We're searching for the biaxial strain in the (010) plane that gives MgZn7O8 (Pm) a density of 5.133 g/cm³, plus or minus 0.008 g/cm³, by running PBE in VASP at several settings. Runs exist for -1.6, -0.8, 0, +0.8 and +1.6 %. Those are the only settings we can pick from.

We start at 0 % and get 5.115 g/cm³. The value so far is too low. We know that stretching a crystal usually lowers its density, so the next setting should lie on the side that corrects this. That points to −0.8 %, which gives 5.154 g/cm³. The search stops with no setting found. The two neighbours −0.8 % and 0 % bracket the target, 5.133 g/cm³, but both results are outside the tolerance. We report 0 % as the closest, at 5.115 g/cm³, and note that a straight line between the two results reaches the target at about −0.37 %.